Screening crystals of four elements by mean nearest-neighbour distance

Search among 9 crystals of four elements for a mean nearest-neighbour distance of 2.5635 Å within 0.0300 Å, calculating one candidate at a time with r2SCAN in VASP.

The candidates, with mean atomic mass as already known:

| candidate | mean atomic mass (u) |
|---|---|
| TaNi3Si3Ge (Pm) | 64.24 |
| Cs2PdPt2Se4 (Fmmm) | 119.81 |
| NaSc2AgTe4 (P4/mmm) | 91.40 |
| KMgScN2 (P-4m2) | 27.27 |
| La2YScO6 (P3m1) | 50.77 |
| Au2Pd10SeS (I4/mmm) | 112.08 |
| Zn2Si2GeO8 (C2/m) | 29.81 |
| LaGe2BiO6 (R-3m) | 58.91 |
| Hf2GeSnO8 (Pmmm) | 56.36 |

For crystals of four elements, earlier results link a higher mean atomic mass mostly to a larger mean nearest-neighbour distance, which guides the next choice.

La2YScO6 first: 2.2862 Å.

The result is too low, so TaNi3Si3Ge follows, its mean atomic mass higher at 64.24 u. Result 2.3578 Å.

Linear estimate from the last two results: mean atomic mass about 102.94 u. Closest remaining is Au2Pd10SeS, at 112.08 u, giving 2.5644 Å.

That meets the target. The search ends with this crystal after three runs.